We have 8 crystals of space group Cmc2_1 that contain oxygen. We want one with a minimum direct gap of 2.7 eV, give or take 0.1 eV. Each candidate is calculated separately with PBE in Quantum ESPRESSO.

We start from what earlier calculations give us. That is the mean nearest-neighbour distance of every candidate, listed below.

```
candidate	mean nearest-neighbour distance (Å)
Bi2SiO5	1.9164
Rb2PbO3	2.3723
Si2N2O	1.6775
SiSb2O5	1.8394
Sc2ZrSiO7	1.8943
Ti3N2O3	1.9320
Sc2ZrGeO7	1.9533
K2PbO3	2.3194
```

We can lean on earlier results for crystals of space group Cmc2_1 that contain oxygen. In those, the minimum direct gap is mostly smaller where the mean nearest-neighbour distance is larger. So we pick candidates with that in mind.

We start with Rb2PbO3. The result is 1.3 eV. The value is below the target. Next comes a crystal with a smaller mean nearest-neighbour distance: Ti3N2O3, at 1.9320 Å. Its result is 1.9 eV. We fell short. So we pick SiSb2O5, which has a smaller mean nearest-neighbour distance of 1.8394 Å. The result is 2.7 eV. That is close enough to the target. This crystal is the one, and it took three runs to find.